Among 13 crystals that contain tantalum, one with a shear modulus of 141.4 GPa is wanted, to within 5.0 GPa. The shear modulus is obtained for each candidate in turn with PBE, using GPAW. Earlier calculations provide the formation energy of every candidate, as listed in the following table.

| candidate | structure | formation energy (eV/atom) |
|---|---|---|
| Ti3TaC4 | Pm-3m | −0.881 |
| TaNbGe2 | P4/mmm | 0.002 |
| TaMo3C4 | Pm-3m | −0.090 |
| TaNbGa6 | C2/m | −0.245 |
| Ta2VC3 | P-3m1 | −0.568 |
| TaNbTe8 | P422 | −0.292 |
| TaW2N3 | P-6m2 | −0.414 |
| TaN | rock salt | −0.833 |
| TiTaW2 | P4/mmm | 0.004 |
| TaCo2Rh | P4/mmm | −0.336 |
| TaW2Mo | P4/mmm | −0.075 |
| Ta2SeC | P-6m2 | −0.422 |
| TaMo2 | I4/mmm | −0.166 |

For crystals that contain tantalum, previous results indicate that the formation energy and the shear modulus tend to move in opposite directions, a higher formation energy mostly accompanying a lower shear modulus. The next candidate is chosen with this in mind.

The first candidate is TaNbGe2, with a shear modulus of 57.5 GPa. This is too low, so the next candidate has a lower formation energy: Ta2SeC, with −0.422 eV/atom. It gives 141.2 GPa. The crystal sought has therefore been found, after two runs.